A set minimum optical phonon frequency sought among crystals of three elements

The question was which of 11 crystals of three elements came to a minimum optical phonon frequency of 53.2 cm⁻¹, within 6.0 cm⁻¹. Candidates were calculated one after the other with PBEsol in VASP 6.6.1.

For each candidate the bulk modulus had been calculated before. The table gives these values.

| candidate | structure | bulk modulus (GPa) |
|---|---|---|
| ZrHf2C3 | Immm | 249 |
| AlNiAg | I4mm | 142 |
| MgAlAg2 | Heusler | 94 |
| NbAg3S4 | P-43m | 30 |
| MgSiO3 | R32 | 216 |
| VRuSb | half-Heusler | 179 |
| Fe2NiPt | Pmmm | 224 |
| TaCu3S4 | P-43m | 46 |
| Al2SeS2 | Imm2 | 33 |
| Al4AsP3 | Amm2 | 83 |
| Ag3BrCl2 | I4/mmm | 55 |

The next candidate was chosen using earlier results for crystals of three elements, in which a higher bulk modulus mostly came with a higher minimum optical phonon frequency. First candidate: AlNiAg. Its minimum optical phonon frequency came out as 141.1 cm⁻¹. The last result was above the target. Next was NbAg3S4, chosen for its lower bulk modulus of 30 GPa, and it gave 50.2 cm⁻¹. The value fell within the tolerance, so the search ended with this crystal.